Using PET-MAD-S 1.6 in UPET 0.3.1, we search for the biaxial strain in the (110) plane at which the in-plane stress of LiCl (rock salt) equals 1.95 GPa within 0.20 GPa. Only the settings -3, -1.5, +1.5 and +3 % are available for runs.

Starting at +1.5 % gives 1.08 GPa. The value so far is too low. Since more stretching needs more tensile stress, the next run used +3 %, which gave 2.08 GPa. The result meets the target of 1.95 GPa within tolerance, and the search is complete. By interpolation, the value would be exactly 1.95 GPa at about +2.80 %.